Search among 14 crystals of space group R3m that contain antimony for a maximum zone-centre phonon frequency without LO shift of 145 cm⁻¹ within 10 cm⁻¹, calculating one candidate at a time with MACE-MPA-0 in MACE. The table gives the mean nearest-neighbour distance of each candidate, taken from earlier calculations.

```
candidate	mean nearest-neighbour distance (Å)
TlCdSbS	2.73
La2AgIrSb2	2.80
Ga4BSb2As3	2.44
AlBiSbAs	2.87
Al4Sb3As3P4	2.48
Y2Pt2SbAs	2.79
Al4InSb5	2.70
Al2BiSb	2.71
GeBiSbTe4	3.01
Mg2SbCl	2.63
Al5Sb2P3	2.45
ZnSiSb2	2.61
BSbAsP	2.16
SrCu3AuSb2	2.76
```

The choice is guided by earlier results for crystals of space group R3m that contain antimony: where the mean nearest-neighbour distance is larger, the maximum zone-centre phonon frequency without LO shift is mostly lower.

First candidate: ZnSiSb2, maximum zone-centre phonon frequency without LO shift 333 cm⁻¹.

To bring the result down, GeBiSbTe4 was tried, having a larger mean nearest-neighbour distance of 3.01 Å. It gives 147 cm⁻¹.

This is the crystal sought, found after two runs.